**Finding a crystal with a given Debye temperature among crystals of three elements**

The aim is to identify, among 15 crystals of three elements, one with a Debye temperature of 122.4 K (within 20.0 K), calculating candidates one after another with r2SCAN+SOC in the unnamed plane-wave code.

The table that follows gives the mean atomic mass of each candidate, known in advance.

| candidate | structure | mean atomic mass (u) |
|---|---|---|
| NbRuSb | half-Heusler | 105.2 |
| TaRuSb | half-Heusler | 134.6 |
| Cs2SnCl6 | Fm-3m | 66.4 |
| In4PN3 | P-43m | 66.5 |
| Ga4PN3 | P-43m | 44.0 |
| Al4PN3 | P-43m | 22.6 |
| AlIn3N4 | Pm | 53.4 |
| Sr3BiAs | Pm-3m | 109.4 |
| TiSiO4 | C2 | 23.3 |
| VRuSb | half-Heusler | 91.3 |
| PdMoSi2 | P4/mmm | 64.6 |
| Ga3In2As5 | C2 | 81.3 |
| Ga7Sb3As4 | R3 | 82.4 |
| Cs2SnBr6 | Fm-3m | 96.0 |
| ZnHg2Te3 | C2 | 141.6 |

For crystals of three elements, earlier results indicate that the Debye temperature is mostly lower where the mean atomic mass is higher. This relation was used to choose candidates. The search opens with Ga3In2As5, whose Debye temperature comes out at 302.6 K. Too high. A crystal with a higher mean atomic mass is chosen, Sr3BiAs (109.4 u), and gives 206.3 K. A linear estimate from the last two results places the target near a mean atomic mass of 133.9 u, so TaRuSb, at 134.6 u the closest among those left, is calculated next. It yields 322.1 K. This step, to TaRuSb, took the result away from the target despite the rule of thumb, and the mean atomic mass is therefore not all that matters. As the value is above the target, ZnHg2Te3 is chosen next for its higher mean atomic mass of 141.6 u, and it gives 138.2 K. Because this result lies within the tolerance, this crystal is the one sought, identified after four runs.